Calculations with rev-vdW-DF2 in VASP 6.6.1 are carried out at several settings of number of layers in order to determine where the band gap of MoSe2 (P6_3/mmc) reaches 1.178 eV, within 0.030 eV. The set of admissible settings is restricted to 1, 2, 3 and 4 layers.

The first run, at 4 layers, gives 0.926 eV. At the extreme setting used first, the computed value is too low. The remaining settings lie on a single side, and 3 layers is taken next. It gives 0.995 eV. Since the previous step moved toward the target without reaching it, the setting is advanced to 2 layers, where the result is 1.157 eV. This result is within the tolerance, and the search ends after three runs.